The aim here is to find the pressure for which LaHO (Fddd) has a lattice parameter b of 9.0282 Å, to within 0.0300 Å. Calculations were carried out with SIESTA at the optB88-vdW level. Runs are available at 0, 3, 6, 9 and 12 GPa and at no other settings.

A calculation at 3 GPa gives a value of 9.2946 Å. Because pressure usually shortens the lattice parameters, a result that is too high points towards 9 GPa. The calculation at that setting gives 9.0190 Å. This meets the target within the tolerance, and the search is therefore complete. Interpolation between the calculated points suggests that exactly 9.0282 Å corresponds to approximately 8.80 GPa.